## A survey of crystals of two elements for a chosen volume per atom

The aim is to identify one of 11 crystals of two elements with a volume per atom of 19.5 Å³, accurate to 0.6 Å³, and optPBE-vdW calculations in VASP are carried out candidate by candidate. The mean atomic mass of every candidate is already known and is listed in the following table.

```
candidate             mean atomic mass (u)
GaF (zinc blende)                    44.36
HfO2 (P4_2/mnm)                      70.16
Mg3Sb2 (P-3m1)                       63.29
TaSe2 (CdI2 type)                   112.96
PtS2 (CdI2 type)                     86.40
SnSe2 (CdI2 type)                    92.22
Al2O3 (R-3c)                         20.39
BeTe (zinc blende)                   68.31
In2Au (antifluorite)                142.20
HgTe (zinc blende)                  164.09
CdO (rock salt)                      64.20
```

For crystals of two elements, earlier results show that the mean atomic mass and the volume per atom mostly rise together, with a higher mean atomic mass usually coinciding with a larger volume per atom, and the search made use of this.

The first candidate is Al2O3, whose volume per atom comes out as 8.8 Å³. Since the target is undershot, the next candidate is HfO2, whose mean atomic mass is higher at 70.16 u, and it returns 12.8 Å³. A straight line through the last two points indicates a mean atomic mass of about 153.52 u, and HgTe, whose mean atomic mass of 164.09 u is the nearest among the rest, returns 37.4 Å³. Joining the last two results by a straight line suggests a mean atomic mass near 95.74 u. The nearest remaining candidate is SnSe2, with 92.22 u, for which the result is 27.9 Å³. The value lies above the target, which points to a candidate whose mean atomic mass is lower. For PtS2, with 86.40 u, the result is 19.7 Å³. As this result meets the target within the tolerance, this crystal is the one being looked for, and the search was complete after five runs.